Which of these 15 films with (110) faces has an ionisation energy of 5.35 eV, within 0.10 eV? The ionisation energy is calculated with LDA in VASP 6.6.1, one candidate at a time. All calculations start from structures that had already been relaxed with PBEsol. From earlier calculations, the candidates have the following values of band gap.

| candidate | crystal structure | film | band gap (eV) |
|---|---|---|---|
| CsF(110) | rock salt | 12.6 Å | 4.524 |
| CdCN2(110) | I-42d | 10.3 Å | 2.144 |
| LiGaS2(110) | Pna2_1 | 10.1 Å | 1.762 |
| SrSe(110) | rock salt | 15.4 Å | 1.649 |
| Li3ICl2(110) | I4/mmm | 13.7 Å | 4.531 |
| SiS2(110) | I-42d | 11.7 Å | 2.360 |
| Th5Si5Se4O16(110) | – | 13 Å, Se at the surface | 1.497 |
| YSc3InN5(110) | I4mm | 9.2 Å | 0.637 |
| SnPb4Se5(110) | I4/mmm | 12.1 Å | 0.588 |
| SiGe(110) | zinc blende | 11.8 Å, H-capped | 0.888 |
| CdGeAs2(110) | I-42d | 4.2 Å | 0.917 |
| HfGeTe4(110) | Cmc2_1 | 7.7 Å | 0.604 |
| ScN(110) | – | 10 Å, Sc at the surface | 0.290 |
| In3SbAs2(110) | – | 13 Å, Sb at the surface | 0.237 |
| Sc2InN3(110) | I4/mmm | 9.1 Å | 1.106 |

As a guide, earlier results show that films with (110) faces with a larger band gap mostly have a higher ionisation energy. First up is SnPb4Se5(110), with a result of 4.45 eV. That is too low, so the next candidate has a larger band gap: SrSe(110), with 1.649 eV. It gives 4.32 eV. SrSe(110) breaks the rule of thumb, moving away from the target. So the band gap is only a rough guide, and the search goes on from here. Since the result is below the target, a crystal with a larger band gap comes next. SiS2(110), at 2.360 eV, gives 6.89 eV. A linear estimate based on the last two results gives a band gap of about 1.934 eV. Since LiGaS2(110) is nearest among those left, at 1.762 eV, it is calculated next and gives 5.42 eV. That matches 5.35 eV within the tolerance, so this crystal is the one sought, found after four runs.